Identification of a crystal of prescribed elastic constant C12 among crystals that contain caesium

Calculations with MACE-MPA-0+D3(BJ) in MACE were performed for one candidate at a time, in order to identify among 16 crystals that contain caesium one whose elastic constant C12 is 15.8 GPa, within 3.0 GPa.

The following table gives the mean nearest-neighbour distance of the candidates, taken from earlier calculations.

```
candidate          structure  mean nearest-neighbour distance (Å)
Cs2Zn3TeN2            P6/mmm                                 2.43
CsPbBr2Cl             P4/mmm                                 3.14
CsZnCl3     cubic perovskite                                 2.70
Cs2Zn3N2O             P6/mmm                                 2.42
Cs2BaPbCl6            P4/mmm                                 3.12
CsRbPb2Br6            P4/mmm                                 3.20
CsLiNb2O6                 R3                                 2.03
Cs2ScCoBr6             P-3m1                                 2.87
CsCdP3O6                  R3                                 1.77
Cs2MgS2O6               R-3m                                 1.90
CsF                rock salt                                 3.01
CsSnBr2Cl             P4/mmm                                 3.07
CsLaTe2                 R-3m                                 3.38
CsNaSeO4               P-3m1                                 1.97
CsZr2BiO6             P4/mmm                                 2.25
Cs2GeI6                Fm-3m                                 3.07
```

For crystals that contain caesium, earlier results indicate that the elastic constant C12 is mostly lower where the mean nearest-neighbour distance is larger. This was taken into account when the candidates were chosen.

For CsZnCl3, the first candidate, the calculation gave 29.3 GPa.

A crystal with a larger mean nearest-neighbour distance was needed after this high value, and CsF, at 3.01 Å, was calculated, giving 14.0 GPa.

The result matches the target of 15.8 GPa, and the search among the crystals was ended.